For MnCoNi6 (C2/m), runs with PBE in VASP 6.6.1 search for the biaxial strain in the (001) plane that brings the in-plane stress to -3.158 GPa, within 0.300 GPa. Runs are possible only at -1, -0.5, +0.5 and +1 %.

Starting at +1 % yields 2.775 GPa. So far the result is too high. Because more stretching needs more tensile stress, the search turns to +0.5 %. The run there gives 1.433 GPa. Drawing a straight line through the last two points puts the target near -1.21 %, so -1 % comes next and gives -3.093 GPa. This falls within the tolerance, so the search for -3.158 GPa ends with three runs.

For reference, every run from the steps above is collected here, in order.

| strain (%) | in-plane stress (GPa) |
|---|---|
| 1 | 2.775 |
| 0.5 | 1.433 |
| -1 | -3.093 |